Out of 12 crystals of two elements, which has a mean nearest-neighbour distance of 2.57 Å, within 0.01 Å? I computed candidates one after another with PBE in GPAW.

The mean atomic mass is already known for each candidate:

| candidate | structure | mean atomic mass (u) |
|---|---|---|
| TiSi2 | fluorite | 34.7 |
| CoPt | C2/m | 127.0 |
| RhW | CsCl type | 143.4 |
| RuTe2 | Pa-3 | 118.8 |
| Al3Ru2 | I4/mmm | 56.6 |
| NbW3 | Cu3Au type | 161.1 |
| AgF | rock salt | 63.4 |
| Li2Te | antifluorite | 47.2 |
| Al3Ir | P6_3/mmc | 68.3 |
| Si3C | Pmma | 24.1 |
| Ni3Cu5 | P2/m | 61.7 |
| Zr5Si3 | P6_3/mcm | 67.5 |

Among crystals of two elements, those with a higher mean atomic mass have mostly had a larger mean nearest-neighbour distance in earlier results. That guides which candidate to try.

The first candidate is RhW, with a mean nearest-neighbour distance of 2.71 Å.

Above the target. A lower mean atomic mass is tried with RuTe2 (118.8 u), which gives 2.67 Å.

By a linear estimate the target needs a mean atomic mass of about 57.3 u. I ran Al3Ru2 (56.6 u), the nearest remaining, and got 2.56 Å.

This crystal fits, so the search stops.